This search looks for the strain along [0001] under uniaxial stress that brings the band gap of B2SbAs (R3m) to 0.485 eV. A deviation of up to 0.008 eV is accepted. All runs use PBEsol in Quantum ESPRESSO 7.5. Calculations could be carried out at -3, -1.5, 0, +1.5 and +3 % and at no other settings.

Run one is at 0 %, with a result of 0.614 eV.

The result is above the target. With only one point, the direction is unknown. A run at +3 % gives 0.486 eV.

The result is within the tolerance. No further runs are needed.